Searching crystals that contain hafnium for a given mean nearest-neighbour distance

A mean nearest-neighbour distance of 2.591 Å, to within 0.006 Å, is wanted from among 9 crystals that contain hafnium. The mean nearest-neighbour distance is worked out in GPAW with PBE+D3(BJ), one crystal at a time.

The candidates, with their known mean atomic mass:

```
candidate	mean atomic mass (u)
Hf5Se7S3 (Cm)	103
HfNbSn2Te8 (Cm)	127
Zr2HfS6 (C2/m)	61
Zr2HfTiS8 (Amm2)	55
HfTiS4 (P2/m)	59
HfSnSe2S2 (Pm)	87
Hf2TiSe3S3 (P3m1)	82
ZrHfBr8 (P2)	91
Hf3Ta2Se4S6 (P3m1)	94
```

For crystals that contain hafnium, earlier results link a higher mean atomic mass with a larger mean nearest-neighbour distance in most cases. That trend steers the choice of candidate. The search starts with Zr2HfS6, whose mean nearest-neighbour distance comes out at 2.546 Å. The result falls short. Choosing a higher mean atomic mass leads to Hf2TiSe3S3 (82 u), which gives 2.543 Å. The result for Hf2TiSe3S3 moved away from the target, against the rule of thumb. So mean atomic mass is not all that counts. The search continues. Since the value is too low, Hf3Ta2Se4S6 is chosen for its higher mean atomic mass of 94 u. Its result is 2.545 Å. That is too low, so next comes a crystal with a higher mean atomic mass: Hf5Se7S3, at 103 u. It gives 2.596 Å. The crystal matches the target of 2.591 Å, so no further crystals need checking.